At what biaxial strain in its plane does the mean nearest-neighbour distance of Pt2SnSe6 (single layer) reach 2.5228 Å, within 0.0006 Å? To be settled by PBEsol calculations in VASP. Possible settings for the runs: 0, +0.5, +1 and +2 % only.

Run 1, at 0 %, gives 2.5193 Å.

As the value is too low and stretching a crystal usually moves its atoms apart, the search moves to +0.5 %. This gives 2.5226 Å.

Result at +0.5 % is 2.5226 Å, which is within tolerance. Stopping here, two runs in all.